Searching films that contain lead for a given band gap

This section looks for one among 12 films that contain lead with a band gap of 1.439 eV, within 0.090 eV. Candidates are calculated one at a time with r2SCAN in VASP 6.6.1. The table below lists the mean nearest-neighbour distance of each candidate. These values come from earlier calculations.

```
candidate        crystal structure    film  mean nearest-neighbour distance (Å)
SnPb4S5(010)                  Immm   8.7 Å                                2.864
CdPbTeSe(11-20)                R3m   4.3 Å                                2.700
PbS(11-20)                  P6_3mc   6.2 Å                                2.610
PbTe(110)                rock salt  11.4 Å                                3.151
Pb2SeS(11-20)                 R-3m   8.6 Å                                2.770
PbSO3(010)                  P2_1/m   8.0 Å                                1.728
PbO2(100)                   rutile  10.0 Å                                2.145
Mg2Pb(10-10)             CdI2 type   5.9 Å                                2.958
Pb5SeS4(100)                  C2/m  18.5 Å                                2.834
PbSe(110)                rock salt   6.6 Å                                3.011
CdPbTeS(11-20)                 R3m   6.3 Å                                2.681
Y2Pd2Pb(100)                P4/mbm   7.7 Å                                2.867
```

For films that contain lead, a larger mean nearest-neighbour distance mostly goes with a smaller band gap. The search uses this as a guide. The search begins with Pb5SeS4(100), which gives 0.880 eV. This is too low. So the next candidate should have a smaller mean nearest-neighbour distance. It is CdPbTeS(11-20), with a mean nearest-neighbour distance of 2.681 Å. It gives 2.185 eV. A straight line through the last two results puts the target at a mean nearest-neighbour distance of about 2.768 Å. Of the candidates left, Pb2SeS(11-20) comes nearest, at 2.770 Å. It gives 1.507 eV. So this crystal meets the target of 1.439 eV. The search stops.